The question is which biaxial strain in the (001) plane gives W3MoS8 (Imm2) a volume per atom of 18.212 Å³, to within 0.050 Å³. I answered it with MACE-MPA-0+D3(BJ) calculations in MACE. Runs are only available at -1.6, -0.8, 0, +0.8 and +1.6 %.

The first run, at 0 %, gives 17.957 Å³. The value is too low, and since stretching a crystal usually gives it more volume, the next run uses +1.6 %. It gives 18.444 Å³. A straight line through the last two runs reaches the target at about +0.84 %. The nearest available setting is +0.8 %, which gives 18.199 Å³. That is close enough, so the search stops after three runs.